To find the biaxial strain in the (001) plane at which Ge3N4 (Fd-3m) attains a mean nearest-neighbour distance of 1.9354 Å, within 0.0010 Å, we performed a series of PBE+D3(BJ) calculations with VASP 6.6.1. Since runs are possible only at -1.5, -0.75, 0, +0.75 and +1.5 %, the answer is restricted to these values.

An initial calculation at 0 % yields 1.9432 Å.

It is known that stretching a crystal usually moves its atoms apart. As the current result was too high, this pointed to −0.75 % as the next setting, and the run there gave 1.9357 Å.

The result is thus within the tolerance, and the search concluded after two runs in total.